## Picking a crystal by its Debye temperature from among crystals of space group R-3 that contain oxygen

Using MACE-MPA-0 in MACE, I searched 10 crystals of space group R-3 that contain oxygen for a Debye temperature of 696.33 K, within 20.00 K, one calculation at a time. Here is the mean atomic mass of each candidate, known in advance:

| candidate | mean atomic mass (u) |
|---|---|
| LaZn2SbO6 | 48.7 |
| MgHgC2O6 | 34.5 |
| ScFeBi2O6 | 61.5 |
| Ba2SrRuO6 | 55.9 |
| VPbB2O6 | 37.6 |
| BaTiAl2O6 | 33.5 |
| CaMgSi2O6 | 21.7 |
| Al3InO6 | 29.2 |
| HfZnO3 | 58.4 |
| ScInB2O6 | 27.7 |

For crystals of space group R-3 that contain oxygen, earlier results show a clear tendency: a higher mean atomic mass mostly comes with a lower Debye temperature. I let this guide the choice.

The search opens with Ba2SrRuO6, whose Debye temperature turns out to be 215.52 K.

The value is too low, so the next candidate has a lower mean atomic mass: ScInB2O6, at 27.7 u, giving 615.47 K.

The linear estimate from the last two results is a mean atomic mass of about 22.0 u. CaMgSi2O6, with 21.7 u, is nearest among those left and gives 710.43 K.

So this is the crystal the search was meant to find.